The target was a density of 4.531 g/cm³, within 0.007 g/cm³, for ZrTi3O8 (C2/m), to be reached by choosing the biaxial strain in the (001) plane. The calculations were done with PET-MAD-S 1.6 in UPET 0.3.1. No runs were possible at settings other than -2, -1, 0, +1 and +2 %.

The starting point was 0 %, where the value came out as 4.566 g/cm³.

The value so far was too high. Since stretching a crystal usually lowers its density, the next run used +1 %, which gave 4.532 g/cm³. The result matched the target of 4.531 g/cm³ within the tolerance, and no further runs were made.